Among 14 crystals of three elements, we look for one with a band gap of 0.592 eV ± 0.100 eV. Candidates are calculated one by one with MS1 in VASP. Before these calculations, each structure was relaxed with HSE06. The table lists the known mean atomic mass of each candidate.

\begin{tabular}{lrr}
\hline
candidate & structure & mean atomic mass (u) \\
\hline
MgVO3 & Cmcm & 24.6 \\
SiGe6O8 & F-43m & 39.5 \\
LaAlO3 & cubic perovskite & 42.8 \\
Mg3Hg2Se5 & I-4m2 & 86.9 \\
LuAlO3 & cubic perovskite & 50.0 \\
LaTaO4 & Pbca & 64.0 \\
GaCuTe2 & I-42d & 97.1 \\
LaCuO2 & R-3m & 58.6 \\
GaInO3 & P6\_3/mmc & 46.5 \\
SiSn6O8 & F-43m & 57.9 \\
Mg2V2O7 & C2/m & 23.9 \\
Sc2GeTe4 & I-4m2 & 96.1 \\
Sc5GaN6 & C2/m & 31.5 \\
Al2AsP & Pmn2\_1 & 40.0 \\
\hline
\end{tabular}

Since earlier results for crystals of three elements mostly pair a higher mean atomic mass with a smaller band gap, the search is guided by the mean atomic mass.

First candidate: GaCuTe2, with 0.454 eV.

Too low, so next a crystal with a lower mean atomic mass: Sc2GeTe4, at 96.1 u. It gives 0.488 eV.

The result is below the target. A lower mean atomic mass is needed, so Mg3Hg2Se5 (86.9 u) comes next and gives 0.864 eV.

After three runs, the search ends without a match. The results so far and the rule that guided the search put the wanted mean atomic mass between 86.9 u and 96.1 u, but no untried candidate falls in that range. The closest result was that of Sc2GeTe4, at 0.488 eV.